For HC5SIO (P2_1/c), we look for the pressure that gives a volume per atom of 16.01 Å³ within 0.20 Å³, using HSE06+D3(BJ) calculations in the unnamed plane-wave code. We restrict the calculations to the settings 0, 1.5, 3, 4.5 and 6 GPa, since the setup admits no others.

The first run, at 3 GPa, gives 13.78 Å³.

So far the value is too low. We know that pressure lowers the volume per atom. The next run therefore uses 0 GPa and returns 16.07 Å³.

This lies within the tolerance, and the search ends after two runs.

We interpolate between the runs and find 16.01 Å³ at about 0.08 GPa.